Using mBJ in VASP 6.6.1, I searched for the shear strain between [100] and [001] at which Sr4Sb2O (I4/mmm) has a band gap of 1.43 eV, to within 0.01 eV. Before these calculations I relaxed the structures with PBEsol. The available runs cover 0, +2.25, +4.5 and +6.75 % and nothing in between.

Starting at 0 %, I obtain 1.45 eV. My first run used a setting at one end of the available range, and the value came out too high. That left only the settings on one side. I ran +4.5 % next, and it gave 1.38 eV. The linear estimate from the last two points is +1.3 %. I take +2.25 % as the nearest available setting. It gives 1.43 eV. This result meets the target within the tolerance, and three runs were enough.